## Finding the biaxial strain in the (001) plane that gives BiSb3Te2Se4 (Pm) a target volume per atom

For BiSb3Te2Se4 (Pm), the biaxial strain in the (001) plane is sought at which the volume per atom comes to 28.78 Å³ (within 0.03 Å³). Calculations with PBE+D3(BJ) in CP2K 2026.2 were used for this. Runs can only be performed at the following settings: 0, +0.8, +1.6 and +2.4 %.

At 0 %, a value of 28.58 Å³ is obtained. The value so far is too low. Since stretching a crystal usually gives it more volume, the next run uses +0.8 %, which gives 28.79 Å³. The target of 28.78 Å³ is thus met within tolerance, and the search stops here.